The problem is to find the biaxial strain in the (010) plane at which the band gap of MgCdF4 (Cmmm) reaches 4.37 eV, within 0.02 eV. Calculations with PBEsol in Elk are used to answer it. Only the settings -3, -1.5, 0, +1.5 and +3 % may be used for runs. Intermediate values are not accessible.

Starting at 0 %, we obtain 4.11 eV.

Because the value is too low and its dependence on the setting is not yet known, a second run follows at +3 %. It gives 3.88 eV.

A linear estimate from the last two results places the target near -3.4 %. We therefore run at -3 %, the nearest setting available, and obtain 4.37 eV.

This lies within the tolerance of the target, and the search ends here after three runs.